Tuning of the minimum direct gap of Mg3Hg2SeS4 (R3m) by biaxial strain in the (0001) plane

For Mg3Hg2SeS4 (R3m), the biaxial strain in the (0001) plane giving a minimum direct gap of 0.463 eV within 0.009 eV is located with PW91 calculations in SIESTA 5.4.2. Results can be obtained at -2, -1, 0, +1 and +2 % and at no intermediate or additional settings.

Starting at 0 %, the result is 0.515 eV. This is too high, and the direction is not yet known, so a second run is made at −1 %. It gives 0.466 eV. Since the target is reached within the tolerance, the search is complete.